Among 9 crystals that contain platinum, which one has a formation energy of -1.607 eV/atom, to within 0.070 eV/atom? Candidates are calculated one after the other with PBE+U in VASP 6.6.1. The table below lists the previously calculated volume per atom for each of the candidates.

| candidate | structure | volume per atom (Å³) |
|---|---|---|
| EuCdPt | Pnma | 24.34 |
| V2Cu2PtO7 | Imma | 14.99 |
| Gd2MgPtO6 | P2_1/c | 12.11 |
| Sr3CoPtO6 | Cc | 13.99 |
| Nb2V2PtO9 | Cmc2_1 | 11.62 |
| Nd2NiPtO6 | P2_1/c | 12.45 |
| Eu3Pd6PtB2 | R-3m | 17.64 |
| Gd2Al3Pt6 | R-3c | 18.45 |
| Eu3Al4Pt4 | Cmcm | 22.25 |

Earlier results for crystals that contain platinum show that those with a larger volume per atom mostly have a higher formation energy. This relation is used to guide the choice of candidates.

For Gd2Al3Pt6, the first crystal considered, the calculation gives -1.030 eV/atom. The target has been exceeded, which calls for a smaller volume per atom. The next candidate is V2Cu2PtO7, with 14.99 Å³, and the result is -1.589 eV/atom. The value agrees with the target of -1.607 eV/atom within the tolerance, so this crystal is the one being looked for.